Looking for a band gap of 4.7 eV within 0.2 eV among 15 crystals that contain yttrium, calculating one candidate at a time with r2SCAN in the unnamed plane-wave code. Earlier calculations give the volume per atom for all candidates, collected in this table.

| candidate | structure | volume per atom (Å³) |
|---|---|---|
| YSc3InN5 | R3m | 12.269 |
| YTlO3 | R32 | 14.594 |
| Y2Sc2In3N7 | Imm2 | 12.887 |
| Y2GaInN4 | R-3m | 12.779 |
| Y4O | Pm-3m | 24.441 |
| YAlO3 | R-3c | 10.094 |
| LaYAl2O6 | Imm2 | 10.555 |
| LaLuY2O6 | P3m1 | 14.036 |
| LuYCu2 | Heusler | 19.906 |
| CaY6Ag | P-6m2 | 31.240 |
| YNi2 | cubic Laves | 15.048 |
| Y2Ge2O7 | C2/m | 14.097 |
| YPt2SnP | P4/nmm | 19.535 |
| Cs2YAgF6 | Fm-3m | 19.607 |
| Y2ScInN4 | R3m | 13.304 |

Earlier results for crystals that contain yttrium show that those with a larger volume per atom mostly have a smaller band gap, which helps pick the next candidate.

1. First candidate: YAlO3, with a band gap of 5.7 eV.
2. The last result is above the target, so the search moves to a larger volume per atom. Y2Sc2In3N7, with 12.887 Å³, gives 1.6 eV.
3. A straight line through the last two results puts the target at a volume per atom of about 10.775 Å³. Of those left, LaYAl2O6 (10.555 Å³) is closest, and it gives 4.7 eV.

So this crystal is the one the search was after. Done after three runs.